The task is to locate the biaxial strain in its plane for which the minimum optical phonon frequency of TaTeS (single layer) equals 107.7 cm⁻¹, with a tolerance of 1.0 cm⁻¹. All runs use PBE in VASP 6.6.1. Because the runs were restricted to 0, +1, +2 and +4 %, intermediate settings are not considered here.

For the first run, at +4 %, the value obtained is 93.6 cm⁻¹. Because the opening run at the extreme end of the range already produced a value below the target, the search could move in one direction only. At +1 % the result was 111.5 cm⁻¹. A linear estimate based on the last two results gives about +1.6 %. At +2 %, the nearest available setting, the value is 107.5 cm⁻¹. Since the target of 107.7 cm⁻¹ is met within the tolerance, the search stops here.